Target: a surface energy of 0.319 J/m², within 0.030 J/m². Candidates: 9 films with (001) faces that contain tellurium. Method: PBE in the unnamed code, one candidate per run.

Each candidate has a mean nearest-neighbour distance from earlier calculations. These are listed below.

```
candidate,crystal structure,film,mean nearest-neighbour distance (Å)
PdTe2(001),Pa-3,6.7 Å,2.7173
Cr3Te4(001),C2/m,6.1 Å,2.5615
Ta4InTe4Se4(001),F-43m,11.2 Å,2.6304
MgTe(001),rock salt,17.9 Å,2.9071
Ni3Te2(001),P2_1/m,15.2 Å,2.5131
MnTe2(001),Fd-3m,10.9 Å,2.6522
Fe2TeO6(001),P4_2/mnm,17.9 Å,1.9104
Cr2NiTe4(001),C2/m,11.9 Å,2.6173
TaTeS(001),F-43m,10.6 Å,2.5495
```

The search is guided by earlier results for films with (001) faces that contain tellurium, in which a larger mean nearest-neighbour distance mostly came with a lower surface energy.

First, Fe2TeO6(001) is calculated. Result: 0.867 J/m².

Above target, so the next candidate is Ni3Te2(001), with a larger mean nearest-neighbour distance of 2.5131 Å. It gives 0.616 J/m².

Too high. A crystal with a larger mean nearest-neighbour distance is chosen, PdTe2(001) (2.7173 Å), and gives 0.184 J/m².

The last two results define a straight line that reaches the target at a mean nearest-neighbour distance of about 2.6535 Å. The next candidate, MnTe2(001) (2.6522 Å), gives 0.309 J/m².

MnTe2(001) meets the target of 0.319 J/m² with 0.309 J/m², after four runs.